### Strain normal to the plane of VPd3 (I4/mmm) as a function of biaxial strain in the (001) plane

This run series determines the biaxial strain in the (001) plane at which the strain normal to the plane of VPd3 (I4/mmm) reaches 1.852 %, within 0.400 %. Each run is an MEAM calculation in LAMMPS 22 Jul 2025. Runs are possible only at the following settings: -2.4, -1.2, +1.2 and +2.4 %.

The starting setting is +2.4 %. The calculated value there is -3.435 %. The value so far is too low. Since a crystal that is stretched in a plane usually gets thinner across it, the next setting is taken from the side this points to. That setting is -1.2 %. It gives 1.910 %. This meets the tolerance. The workflow ends the search. From the runs, the setting for exactly 1.852 % is estimated at about -1.16 % by interpolation.